## In search of the right thickness of a film with (010) faces: the minimum direct gap of MgSiN2 (Pna2_1)

The aim here is to find the thickness of a film with (010) faces at which MgSiN2 (Pna2_1) attains a minimum direct gap of 3.10 eV, to within 0.01 eV. The answer comes from calculations with rev-vdW-DF2, run in CP2K 2026.2. The atomic positions and cell shapes come from a prior relaxation at the r2SCAN level. Calculations are available only at the following settings: 6.5, 9.7, 12.9 and 16.2 Å.

At 6.5 Å, the starting point, the calculation returns 2.97 eV. With the extreme setting of the first run giving too low a result, every remaining candidate lay on a single side of it. Of these, 9.7 Å was tried next, and the calculation returned 3.10 eV. The value is acceptably close to 3.10 eV, and no further runs are required.